Which of 13 crystals of two elements has a density of states near the Fermi level of 0.37 states/eV per atom, within 0.03 states/eV per atom? We answer this by calculating the density of states near the Fermi level of one candidate after another with revPBE in FLEUR. All structures used here were relaxed beforehand with r2SCAN. The table below gives the known mean atomic mass for every candidate.

\begin{tabular}{lr}
\hline
candidate & mean atomic mass (u) \\
\hline
GaMo3 (Pm-3n) & 89.4 \\
NbN (P6\_3/mmc) & 53.5 \\
Ru9Mo (P-6m2) & 100.6 \\
ZrSi (Cmmm) & 59.7 \\
Nb3Ga (Pm-3n) & 87.1 \\
AlCo (CsCl type) & 43.0 \\
BaAl4 (I4/mmm) & 49.1 \\
NbAs (P6\_3/mmc) & 83.9 \\
Ta3Mo4 (C2/m) & 132.4 \\
AgPt3 (Cu3Au type) & 173.3 \\
TaO2 (rutile) & 71.0 \\
AlRh (CsCl type) & 64.9 \\
MoB (Cmcm) & 53.4 \\
\hline
\end{tabular}

Earlier results for crystals of two elements show that those with a higher mean atomic mass mostly have a higher density of states near the Fermi level. This guides the choice of candidates.

The calculation begins with BaAl4 and yields 0.27 states/eV per atom.

The value is too low. We therefore turn to AlRh, whose mean atomic mass is higher at 64.9 u, and obtain 0.27 states/eV per atom.

This is below the target, so a crystal with a higher mean atomic mass is next: TaO2, with 71.0 u. It gives 0.38 states/eV per atom.

This matches the target of 0.37 states/eV per atom, so the search ends with this crystal.